**Solving for pressure: the band gap of PbTiO3 (cubic perovskite)**

At which pressure does the band gap of PbTiO3 (cubic perovskite) reach 1.54 eV, within 0.01 eV? LDA+SOC calculations in FLEUR MaX-R8.1 answer this. A relaxation with PBE provides the crystal structures used here. Runs are possible at 0, 3, 6 and 12 GPa, and at no other setting.

The search begins at 0 GPa, which gives 1.58 eV.

We start at the end of the available settings, and the value comes out too high. The remaining settings all lie on one side, so we take 3 GPa next and find 1.56 eV.

A linear estimate puts the target at about 6.0 GPa. The closest available setting is 6 GPa, which yields 1.54 eV.

This matches the target 1.54 eV within the tolerance, so no further run is needed. The search uses three runs.